# Locating the biaxial strain in the (111) plane at which BN (zinc blende) reaches a set volume per atom

For BN (zinc blende), we look for the biaxial strain in the (111) plane at which the volume per atom equals 5.96 Å³ to within 0.01 Å³. Each run uses PBEsol in VASP. Only the settings -1, -0.5, 0, +0.5 and +1 % can be computed, and the search is restricted to them.

At 0 %, the first result is 5.87 Å³.
So far the result is too low. It is known that stretching a crystal usually gives it more volume. This points to +1 % as the next setting, which yields 5.98 Å³.
With the target bracketed by 0 % and +1 %, we choose +0.5 % in between and obtain 5.92 Å³.
Between the neighbouring settings +0.5 % and +1 %, the result passes 5.96 Å³, but neither setting lands within the tolerance. The best available is +1 %, which gives 5.98 Å³. Interpolating linearly between the two results gives an estimate of about +0.83 %.